The task is to find the share of Cs replaced by K that brings the lattice parameter c of CsAgO (I4/mmm) to 5.7265 Å. A deviation of up to 0.0400 Å is accepted. We use LDA in CP2K. We can compute results at 0, 25, 50, 75 and 100 %, and at no other setting.

At 75 %, the first run yields 5.6306 Å. This value is too low. With only one run, the direction is open. A second run at 25 % gives 5.9886 Å.

Drawing a straight line through the last two results gives about 62 %. The run at 50 %, the nearest setting, yields 5.8409 Å. Between the neighbouring settings 50 % and 75 %, the result passes the target of 5.7265 Å. Neither result is within the tolerance. The closest value is 5.6306 Å, from 75 %. A straight line between the two points meets the target at about 64 %.